The lattice parameter c of Ta2NbSi6 (C222) is to be brought to 6.6075 Å, within 0.0030 Å, by choosing the pressure. PBE calculations in GPAW are used. Runs can be made at 0, 2.5, 5 and 7.5 GPa only.

The search starts at 2.5 GPa. This gives 6.5822 Å. So far the value was too low. The search moved to 0 GPa because pressure usually shortens the lattice parameters. This run gave 6.6056 Å. The result lies within the tolerance. No further runs were needed.